**Search over pressure for a set shortest interatomic distance in W (bcc)**

Question: which pressure brings the shortest interatomic distance of W (bcc) to 2.751 Å, within 0.001 Å? Method: r2SCAN in the unnamed plane-wave code. Only -2, -1, 0, 1.8, 3, 4.2, 7, 9, 15, 18, 30, 45, 50, 60, 75 and 100 GPa can be used as settings.

First run: 2.745 Å at 0 GPa.
The value so far is too low. It is known that pressure usually brings the atoms closer together. The next setting is therefore -2 GPa. It gives 2.751 Å.
This lies close enough to the target of 2.751 Å. The search stops after two runs.